Search over biaxial strain in the (001) plane for a given volume per atom of Mg3TeC (Pm-3m)

The question addressed here is at which biaxial strain in the (001) plane the volume per atom of Mg3TeC (Pm-3m) comes to 18.58 Å³, allowing a deviation of 0.04 Å³. Calculations with PBE, run in Quantum ESPRESSO, are used to answer it. Calculations in this data set can be run only at -1.6, -0.8, 0, +0.8 and +1.6 %, and no intermediate settings are available.

Starting at 0 %, the value obtained is 18.20 Å³. The value so far was too low, and since stretching a crystal usually gives it more volume, the search moved to +0.8 %, which gave 18.40 Å³. Drawing a straight line through the two most recent results puts the target at about +1.52 %. The closest setting that can be used is +1.6 %, which gives 18.60 Å³. The result falls within the tolerance around the target 18.58 Å³, which ended the search after three runs.